At what biaxial strain in the (0001) plane does Ga3Sb2As (P3m1) reach an in-plane stress of 1.7 GPa, within 0.2 GPa? To find out, I run calculations with MACE-MPA-0 in MACE 0.3.16. The setup allows runs at -1.5, -0.75, +0.75 and +1.5 %, with no settings in between or beyond these.

At −1.5 % the result is −1.7 GPa. The value so far is too low. Since more stretching needs more tensile stress, the next run moves to −0.75 %, which gives −0.8 GPa. From the last two runs, a linear estimate gives +1.33 %. The closest setting available is +1.5 %, and it gives 1.6 GPa. The target of 1.7 GPa is now met within the tolerance, so the search ends after three runs.